**Hf3WO8 (P-4m2): finding the share of Hf replaced by Zr that gives a chosen lattice parameter a**

For Hf3WO8 (P-4m2), the lattice parameter a depends on the share of Hf replaced by Zr. Runs with PBE in CP2K are used to find where it equals 3.5935 Å, within 0.0020 Å. The settings open to calculation are 0, 33.3, 66.7 and 100 %.

At 100 %, the calculation yields 3.6076 Å. With the first run at the edge of the range and its value too high, one side of the range is closed. The next run is at 33.3 %. Its value is 3.5816 Å. By a linear estimate, the target lies at about 64 %. The closest setting we can use is 66.7 %, which gives 3.5945 Å. The target is reached at 66.7 %, where the value is 3.5945 Å. This took three runs.

The following table gathers the runs just described. Their order is the order of execution.

```
share replaced (%)   a (Å)
100                 3.6076
33.3                3.5816
66.7                3.5945
```